Goal: find the share of Al replaced by Ga at which the volume per atom of Al3InO6 (R3) reaches 9.83 Å³, within 0.05 Å³. Calculations with PBEsol in the unnamed plane-wave code. Only 0, 33.3, 66.7 and 100 % are open for calculation.

At 100 % the result is 10.40 Å³.

Starting at an end of the range gave a value that was too high. That leaves settings on one side only. The next run uses 33.3 % and gives 9.81 Å³. Close enough to the target of 9.83 Å³. Search finished.